Target: a formation energy of −0.442 eV/atom, within 0.030 eV/atom, among 12 crystals that contain gallium. Each candidate is calculated with PBE+D3(BJ) in CP2K, one after the other.

The following table lists the volume per atom for each candidate, taken from earlier calculations.

```
candidate           volume per atom (Å³)
GaInP2 (P3m1)                       23.1
AlGaIn2P4 (R3m)                     23.0
GaIn2Sb3 (P3m1)                     33.4
GaInSb2 (R3m)                       32.4
Ga3SbP4 (R3m)                       22.5
Al3Ga2InN6 (Cm)                     11.7
SrGa3 (Cu3Au type)                  22.3
BaAlGa (P-6m2)                      29.5
GaSiGeO6 (P2)                       16.6
GaP (zinc blende)                   20.3
GaSb (P4/mmm)                       23.7
GaInAs2 (P3m1)                      25.9
```

The choice of candidate follows a trend from earlier results for crystals that contain gallium: where the volume per atom is larger, the formation energy is mostly higher as well.

1. First calculated is GaInP2. Its formation energy comes out as −0.283 eV/atom.
2. Since the value is above the target, a crystal with a smaller volume per atom is chosen next. This is GaP, at 20.3 Å³, and it gives −0.451 eV/atom.

The result is close enough to the target, and the search stops at this crystal.